Target: a density of 5.105 g/cm³ ± 0.010 g/cm³ for SiGeO4 (Cmmm). Parameter varied: biaxial strain in the (001) plane. Method: PBE, Quantum ESPRESSO. Calculations can be carried out at the following settings only: -0.8, 0, +0.8 and +1.6 %.

An initial run at +0.8 % returns 5.077 g/cm³. At this stage the result is too low, and stretching a crystal usually lowers its density. Setting 0 % is therefore run next. It gives 5.136 g/cm³. The search ends without a match. Settings 0 % and +0.8 % are adjacent, and their results bracket the target of 5.105 g/cm³, yet both fall outside the tolerance. The closest is +0.8 %, giving 5.077 g/cm³. Linear interpolation between them places the target at about +0.42 %.